Exercise: the volume per atom of NiRuSiGe (Pmn2_1) as a function of the strain along [100] under uniaxial stress

Suppose we need NiRuSiGe (Pmn2_1) with a volume per atom of 13.60 Å³, within 0.01 Å³. Which strain along [100] under uniaxial stress achieves this? Calculations with MACE-MPA-0 in MACE 0.3.16 will tell. Calculations are available only at the following settings: -3, -2, -1 and 0 %.

A first calculation at 0 % returns 13.76 Å³. Physics tells us that stretching a crystal usually gives it more volume. With the current value too high, the search moves to -1 %, which gives 13.71 Å³. From a linear estimate based on the last two results, the target lies near -3.2 %. At -3 %, the closest setting, the result is 13.61 Å³. Since this result is within the tolerance of the target, no further run is needed.